## Setting the mean nearest-neighbour distance of LuF3 (P-3m1) through the shear strain between [1-100] and [11-20]

To find the shear strain between [1-100] and [11-20] for which the mean nearest-neighbour distance of LuF3 (P-3m1) is 2.1941 Å (within 0.0010 Å), I ran a series of PBEsol calculations in VASP. Only 0, +1.5, +3 and +4.5 % can be used as settings.

I started at 0 %, which gives 2.2075 Å. First run: an extreme setting, and the value is too high. There is nothing further out in that direction, so the search moves the other way. +1.5 % gives 2.2004 Å. A linear estimate from the last two points gives about +2.8 %, so I chose the nearest available setting, +3 %. This yields 2.1934 Å. This is within the tolerance of the target, so I stopped the search here.

Below, each run mentioned in the text appears in the order in which I performed it.

```
strain (%)  mean nearest-neighbour distance (Å)
0                                        2.2075
1.5                                      2.2004
3                                        2.1934
```